The aim is to find the share of F replaced by H at which the density of Cs2MnF6 (Fm-3m) reaches 3.276 g/cm³, within 0.050 g/cm³. Calculations with PBEsol in Quantum ESPRESSO 7.5 are used. Runs can be made at 0, 16.7, 50, 83.3 and 100 % and at no other settings.

Starting at 83.3 %, the result is 3.383 g/cm³.

The value is too high. With a single run the direction is unclear, so a second run is made at 16.7 %. It gives 4.018 g/cm³.

The last two runs, joined by a straight line, point to about 95 %. The nearest setting, 100 %, gives 3.158 g/cm³.

With the target of 3.276 g/cm³ falling between the results for the neighbouring settings 83.3 % and 100 %, and neither within tolerance, the search ends without a match. The best available setting is 83.3 %, giving 3.383 g/cm³. The target would be reached at about 91 % on a straight line between the two.